# Setting the volume per atom of Cu3Ir (Cmmm) by adjusting the pressure

Problem: at which pressure does the volume per atom of Cu3Ir (Cmmm) reach 12.4 Å³, within 0.1 Å³? I answer this with r2SCAN calculations in GPAW. I can only carry out calculations at 0, 4, 8 and 12 GPa and at no other setting.

The first run, at 12 GPa, gives 12.0 Å³. 8 GPa is the next setting I try, because the value is too low and pressure lowers the volume per atom. It yields 12.2 Å³. I draw a straight line through the last two results. It meets the target near 4.0 GPa, so I run at 4 GPa, the closest setting, and get 12.4 Å³. This is within the tolerance, so the search ends here after three runs.